Question: at which strain along [100] under uniaxial stress does the minimum direct gap of Li4BrCl3 (Cmmm) reach 5.21 eV, within 0.01 eV? Calculations with LDA in Elk answer it. The crystal structures come from an earlier relaxation with PBE. Runs are available only at -3, -2, -1 and 0 %.

First run: 0 %, giving 5.10 eV. First run: extreme setting, value too low. Remaining settings lie on one side. Run at -1 % gives 5.16 eV. A straight line through the two latest runs meets the target at about -1.8 %. At -2 %, the nearest setting, the run gives 5.21 eV. This is within the tolerance. The search ends.